Target: mean nearest-neighbour distance of Ga2GeBi2Te7 (P3m1) equal to 2.86 Å, tolerance 0.01 Å. Variable: pressure. Method: r2SCAN+rVV10. Program: VASP. Runs are available only at the following settings: 0, 1.5, 3 and 6 GPa.

At 0 GPa, the calculated value is 2.92 Å. Because pressure usually brings the atoms closer together, and the value obtained so far is too high, the search moves to 1.5 GPa. This run gives 2.90 Å. The change was in the right direction but too small. Continuing to 3 GPa gives 2.89 Å. The last two results, joined by a straight line, put the target near 7.5 GPa. The run is made at 6 GPa, the closest available setting, and gives 2.86 Å. The result agrees with the target of 2.86 Å within the tolerance. The search is complete after four runs.